Screening crystals of space group R-3c for a set minimum direct gap

Here we ask which of 15 crystals of space group R-3c comes within 0.100 eV of a minimum direct gap of 6.433 eV. Calculations with LDA in SIESTA are run for one candidate after another.

For each candidate, the volume per atom is already known from earlier calculations. The values are collected in the following table.

```
candidate  volume per atom (Å³)
GaCl3                      19.9
ZnGeO3                     10.5
Bi2O3                      15.7
YScO3                      11.9
CdCO3                      11.0
Sc2O3                      11.2
In2O3                      12.6
AlInS3                     18.8
IrTe6Cl3                   27.6
LiTaO3                     10.3
Al2O3                       8.3
ZnCO3                       8.9
ScInO3                     11.9
Al2S3                      16.9
CdGeO3                     10.2
```

We can use what earlier results tell us about crystals of space group R-3c. In these, the ones with a larger volume per atom mostly have a smaller minimum direct gap, and this steers the search. Our first calculation is for Sc2O3, with a result of 4.274 eV. Too low. The next candidate should have a smaller volume per atom, so we pick ZnCO3, with 8.9 Å³, and get 4.794 eV. That is too low, so next we take a crystal with a smaller volume per atom: Al2O3, whose volume per atom is 8.3 Å³. It gives 6.394 eV. This is the crystal that meets the target, found after three runs.